This page records a search for the thickness of a film with (110) faces at which the band gap of SnSeS (Imma) comes to 1.261 eV, with a tolerance of 0.030 eV. All runs use r2SCAN in the unnamed code. The set of possible runs is fixed: 5.3, 8, 10.6 and 13.3 Å.

The first run, at 13.3 Å, gives 0.768 eV. The first run used the setting at one end of the range, and its value came out too low. That leaves only the settings on one side, so 10.6 Å is tried next. It gives 0.853 eV.

Right direction, not far enough: the next run goes on to 5.3 Å and gives 1.268 eV. This meets the target of 1.261 eV within the tolerance, so no further runs are needed.

The table below lists every run described above, in the order they were carried out.

\begin{tabular}{lr}
\hline
thickness (Å) & band gap (eV) \\
\hline
13.3 & 0.768 \\
10.6 & 0.853 \\
5.3 & 1.268 \\
\hline
\end{tabular}